# Exercise: a search through crystals of three elements for a chosen shear modulus

We have 9 crystals of three elements and want the one with a shear modulus of 34.05 GPa, allowing 2.00 GPa. The shear modulus is calculated with MACE-MPA-0+D3(BJ) in MACE for one candidate at a time.

From earlier calculations we already know the mean nearest-neighbour distance of every candidate. Here they are:

\begin{tabular}{lrr}
\hline
candidate & structure & mean nearest-neighbour distance (Å) \\
\hline
ScTaO4 & I-4m2 & 1.9993 \\
MgHg4Te5 & Imm2 & 2.8126 \\
Ti2CO6 & C2 & 1.5782 \\
Sn2SeS3 & R-3m & 2.5955 \\
RbK5Br6 & C2/m & 3.2664 \\
In3SbP2 & Cc & 2.5914 \\
GaInO3 & R-3 & 1.9944 \\
ScSbTe3 & P2/m & 2.9107 \\
LuYO3 & C2/m & 2.2198 \\
\hline
\end{tabular}

Earlier results for crystals of three elements show that those with a larger mean nearest-neighbour distance mostly have a lower shear modulus. We use this to guide the choice.

Our first run is for ScSbTe3, which gives 17.74 GPa. The result is below the target. We therefore pick a crystal with a smaller mean nearest-neighbour distance, In3SbP2 (2.5914 Å), and get 22.87 GPa. Fitting a straight line through the last two results, the target lies near a mean nearest-neighbour distance of 1.8955 Å. So we try GaInO3, with a mean nearest-neighbour distance of 1.9944 Å, and obtain 74.59 GPa. That is too high, so the next candidate should have a larger mean nearest-neighbour distance: LuYO3, with 2.2198 Å. It gives 57.22 GPa. The search ends here without a hit. The rule that guided it, combined with what we computed, points to a mean nearest-neighbour distance somewhere from 2.2198 Å to 2.5914 Å. There is no untried candidate in that interval, so we stop. For the record, the closest result was the one for In3SbP2, at 22.87 GPa.